Crystals of two elements: looking for a chosen Young's modulus

The question now is which of 10 crystals of two elements has a Young's modulus of 49 GPa, to within 10 GPa. I calculate the Young's modulus with PET-OMAD-S+D3(BJ) in UPET 0.3.1, one candidate at a time.

The table below lists the volume per atom of every candidate, taken from earlier calculations.

```json
[
  {"candidate": "ZrO2 (P4_2/nmc)", "volume per atom (Å³)": 10.86},
  {"candidate": "AlN (NiAs type)", "volume per atom (Å³)": 8.30},
  {"candidate": "GeO2 (P4_2/mnm)", "volume per atom (Å³)": 9.30},
  {"candidate": "CuCl (zinc blende)", "volume per atom (Å³)": 17.86},
  {"candidate": "CdTe (wurtzite)", "volume per atom (Å³)": 32.96},
  {"candidate": "HfSe2 (Pa-3)", "volume per atom (Å³)": 22.48},
  {"candidate": "MgCl2 (CdI2 type)", "volume per atom (Å³)": 20.94},
  {"candidate": "CaCl2 (fluorite)", "volume per atom (Å³)": 23.35},
  {"candidate": "GaSb (zinc blende)", "volume per atom (Å³)": 27.49},
  {"candidate": "CuBr (zinc blende)", "volume per atom (Å³)": 21.02}
]
```

For crystals of two elements, I know from earlier results that the Young's modulus mostly falls as the volume per atom rises. Where I need a lower Young's modulus, I pick a candidate whose volume per atom is larger.

I start with CuBr, whose Young's modulus comes out at 25 GPa. The value falls short, so I look for a smaller volume per atom and pick MgCl2, at 20.94 Å³. Its result is 47 GPa. That is within the tolerance, so this is the crystal I was looking for.